Our goal: tune the biaxial strain in the (100) plane until the minimum direct gap of Ba2ZrTiO6 (Amm2) comes to 3.07 eV, to within 0.02 eV. Each run is a PBE calculation done in CP2K. The list of possible settings is short: -2, -1, 0, +1 and +2 %. Nothing outside that list can be run.

Starting at 0 %, we get 3.19 eV. That is too high, and from one run we can't tell which way to go. So we try +1 % as well, which gives 3.29 eV. Putting a straight line through the last two results puts the target at roughly -1.2 %. The closest setting is -1 %, and there we get 3.07 eV. This is close enough to 3.07 eV, and we can stop after three runs.